The aim is to find the biaxial strain in the (111) plane at which the mean nearest-neighbour distance of LiH (rock salt) reaches 1.9790 Å within 0.0030 Å. Each run uses PBE in SIESTA 5.4.2. Only the settings -3, -2, -1 and 0 % are available for calculation.

The first run, at 0 %, gives 2.0097 Å. The last result was too high. The relevant physical fact is that stretching a crystal usually moves its atoms apart. Accordingly, −1 % was chosen next. This run gave 1.9969 Å. The last two runs, joined by a straight line, point to about −2.4 %. The closest available setting, −2 %, gives 1.9840 Å. The last step moved toward the target without reaching it. Going further, the run at −3 % gives 1.9712 Å. The settings −3 % and −2 % are neighbours among those available. The target of 1.9790 Å lies between their results. Neither result is within the tolerance. The closer one comes from −2 %, with 1.9840 Å. A straight line between the two results reaches the target at about −2.4 %.